For KLaHfTiO6 (F-43m), the pressure that gives a lattice parameter a of 7.8558 Å, within 0.0070 Å, is sought here with PBEsol in VASP. The accessible settings are limited to 0, 3, 6, 9 and 12 GPa, and no intermediate values can be run.

The first run, at 3 GPa, gives 7.9261 Å. Because pressure usually shortens the lattice parameters, a value that is too high indicates which side to search next. The choice is 6 GPa, giving 7.8878 Å.

Using a straight line through the last two runs, the estimate is about 8.5 GPa. The nearest setting, 9 GPa, yields 7.8519 Å. This is within the tolerance of the target, and the search ends.